Screening crystals of four elements for one particular transverse speed of sound

The task is to find, among 10 crystals of four elements, one with a transverse speed of sound of 3.14 km/s, give or take 0.10 km/s. Each candidate is calculated in turn with PBEsol in Quantum ESPRESSO. Earlier calculations already give the volume per atom of each candidate. The table below lists them.

```
candidate    structure  volume per atom (Å³)
MgAlSe2I          P2/m                  27.0
KBa2BrO6         Fm-3m                  14.9
Ba2TiPbO6         P4mm                  14.3
In2BAsP2         I-4m2                  20.8
BaSrZr2O6        Fm-3m                  14.4
YSc2InN4        P4/mmm                  12.4
ZnBeHgTe3         P3m1                  28.1
TiNbPC          P4/mmm                  12.9
Al3InSb2As2       Pmm2                  27.1
K3La2YTe6         C2/m                  36.4
```

In earlier results for crystals of four elements, those with a larger volume per atom mostly had a lower transverse speed of sound. This rule shapes which candidate comes next. The search opens with TiNbPC. Its transverse speed of sound is 4.73 km/s. The result is too high. The next pick is MgAlSe2I, with a larger volume per atom of 27.0 Å³. It returns 2.03 km/s. The last two results define a straight line. It reaches the target at a volume per atom of roughly 21.2 Å³. In2BAsP2, at 20.8 Å³, is the nearest candidate left, and it gives 2.55 km/s. By a linear estimate, the target sits at a volume per atom of about 13.8 Å³. The best match left is Ba2TiPbO6, whose volume per atom is 14.3 Å³. The calculation gives 3.20 km/s. With 3.20 km/s, Ba2TiPbO6 is the crystal we were looking for. It took four runs to find it.